The task is to find, among 12 crystals of four elements, a crystal whose effective hole mass is 0.618 mₑ, with a tolerance of 0.040 mₑ. Each candidate is calculated in turn using r2SCAN in VASP. For each candidate, the minimum direct gap is already known from previous calculations. These values are collected below.

| candidate | minimum direct gap (eV) |
|---|---|
| CsRbAl2Cl6 (F-43m) | 2.8 |
| Al3Ga3SbAs5 (Cm) | 0.9 |
| MgZn2Cd2Te5 (R3m) | 1.3 |
| MgPbTeSe (R3m) | 1.4 |
| SrMg2AsP (P4mm) | 2.1 |
| AlGaSbAs (R3m) | 0.8 |
| Y2Sc5AlN8 (C222) | 0.6 |
| Al2Ga2SbP3 (Amm2) | 0.5 |
| LiHfAlPd (F-43m) | 1.6 |
| GaAg2BiO4 (P-3m1) | 2.0 |
| SrCaTi2O6 (Cmmm) | 2.6 |
| Al4SbAs2P (Pm) | 1.0 |

Among crystals of four elements, a larger minimum direct gap has mostly gone together with a larger effective hole mass in earlier results, and this is used to choose among the candidates.

The search begins with SrCaTi2O6, for which the calculation gives 1.140 mₑ.

That is too high, so the next candidate is a crystal with a smaller minimum direct gap: LiHfAlPd, whose minimum direct gap is 1.6 eV. It gives 0.597 mₑ.

This is the crystal that was sought, so the search stops after two runs.